**Finding a target density for TiTaWMo (Pmmn) by varying the strain along [100] under uniaxial stress**

Using PBEsol in VASP, we calculate the density of TiTaWMo (Pmmn) at several settings of the strain along [100] under uniaxial stress, looking for the one that gives 13.325 g/cm³ within 0.010 g/cm³. Runs are available at -3, -1.5, 0, +1.5 and +3 % and at no other settings.

Our starting point is 0 %, which gives 13.203 g/cm³. It helps to recall that stretching a crystal usually lowers its density. With the value too low, this points us toward -3 %, which gives 13.325 g/cm³. This lies within the tolerance, so we are done.